Calculations with G0W0@PBE in ABINIT are used to find the biaxial strain in the (0001) plane at which HfSnS4 (P-3m1) has a minimum direct gap of 2.529 eV, to within 0.007 eV. All structures used here had first been relaxed with PBE+D3(BJ). The choice is limited to -0.8, 0, +0.8 and +1.6 %, because runs were possible only at these settings.

A first run at -0.8 % results in 2.473 eV. With the first run at the limit of the range and its value too low, only the settings on the far side were left to try. 0 % came next and gave 2.510 eV. The direction was right, but the step was too small. A run further on, at +1.6 %, gives 2.572 eV. A linear estimate based on the last two runs points to about +0.49 %. We therefore run at +0.8 %, the closest available setting, and obtain 2.546 eV. The search ended without a match. Between the adjacent settings 0 % and +0.8 % the result passes 2.529 eV, but neither setting is within the tolerance. The best is +0.8 %, with 2.546 eV, and a straight line between the two points reaches the target at about +0.42 %.